**Finding the biaxial strain in the (110) plane that gives a target minimum direct gap for NaNbO3 (P4/mbm)**

The aim is the biaxial strain in the (110) plane at which NaNbO3 (P4/mbm) has a minimum direct gap of 1.83 eV (tolerance 0.01 eV). Runs were done with PBEsol in SIESTA. The structures had been relaxed with PBE beforehand. The setting can only take the values -1, 0, +1 and +2 %.

First run, at +1 %: 1.68 eV. That is too low, and one run does not show which direction helps, so I ran 0 % as well: 1.76 eV.

A straight-line estimate through the last two runs gives about -0.9 %. Running the nearest setting, -1 %, yields 1.83 eV. That is close enough to 1.83 eV to be within the tolerance, so no further runs are needed.